The aim here is to find the thickness of a film with (001) faces at which TiO2 (I4_1/amd) has a minimum direct gap of 1.787 eV, give or take 0.009 eV. Each run uses PBEsol in VASP. For this, the options are 4.8, 7.2, 9.6 and 11.9 Å, with nothing outside that list.

The search opens with a run at 9.6 Å. The result is 1.809 eV. This is too high, and the right direction is not yet known. At 11.9 Å, the second run gives 1.787 eV. That falls within tolerance, which finishes the search in two runs.